Locating a wanted surface energy among films with (11-20) faces

Calculations with SevenNet-0+D3(BJ) in SevenNet are used to search 9 films with (11-20) faces for one whose surface energy comes to 1.02 J/m², allowing a deviation of 0.05 J/m², with one candidate calculated at a time. Earlier calculations have already provided the mean nearest-neighbour distance for every candidate, and these values are collected below.

```json
[
  {"candidate": "MgSnO3(11-20)", "crystal structure": "R-3", "film": "7.9 Å", "mean nearest-neighbour distance (Å)": 2.017},
  {"candidate": "Ga2CuAgO4(11-20)", "crystal structure": "P-6m2", "film": "6.0 Å", "mean nearest-neighbour distance (Å)": 1.903},
  {"candidate": "ZnCdSe2(11-20)", "crystal structure": "P3m1", "film": "6.2 Å", "mean nearest-neighbour distance (Å)": 2.476},
  {"candidate": "NaYSO(11-20)", "crystal structure": "P3m1", "film": "6.4 Å", "mean nearest-neighbour distance (Å)": 2.204},
  {"candidate": "CaHfO2F2(11-20)", "crystal structure": "R3m", "film": "5.6 Å", "mean nearest-neighbour distance (Å)": 2.059},
  {"candidate": "ScAl3N4(11-20)", "crystal structure": "P3m1", "film": "6.4 Å", "mean nearest-neighbour distance (Å)": 1.858},
  {"candidate": "AlGa4As5(11-20)", "crystal structure": "R3m", "film": "4.0 Å", "mean nearest-neighbour distance (Å)": 2.438},
  {"candidate": "La2SeO2(11-20)", "crystal structure": "P-3m1", "film": "8.1 Å", "mean nearest-neighbour distance (Å)": 2.454},
  {"candidate": "InCuO2(11-20)", "crystal structure": "P6_3/mmc", "film": "8.2 Å", "mean nearest-neighbour distance (Å)": 1.906}
]
```

Earlier results for films with (11-20) faces show that those with a larger mean nearest-neighbour distance mostly have a lower surface energy, and this trend guides the choice of candidates. For the first candidate, Ga2CuAgO4(11-20), the result is 1.10 J/m². Because the value exceeds the target, InCuO2(11-20) is tried next, since its mean nearest-neighbour distance of 1.906 Å is larger. It returns 1.01 J/m². This is accordingly the crystal that the search set out to find.